**Finding the share of S replaced by Se at which SnS2 (single layer) reaches a given band gap**

We want to find the share of S replaced by Se that brings the band gap of SnS2 (single layer) to 2.50 eV, with a tolerance of 0.05 eV, using HSE06 calculations in VASP. Before these calculations, the structures were relaxed with LDA, a different method. We are restricted to the settings 0, 12.5, 50, 75 and 100 %, and no other runs can be performed.

We begin at 100 % and obtain 1.53 eV.

With the first setting taken from one end of the range, the value it gives is too low, and so the search can only continue in one direction. Moving on to 75 %, we obtain 1.54 eV.

We are closer but not yet there, so we continue in the same direction to 50 %, where we find 1.65 eV.

That moved towards the target without reaching it, so the next run goes on to 12.5 % and yields 2.27 eV.

Since the last step helped but fell short, we go on to 0 %, which gives 2.51 eV.

This is within the tolerance of the target, so the search ends here.

By interpolation between the runs, the exact target of 2.50 eV corresponds to about 0.5 %.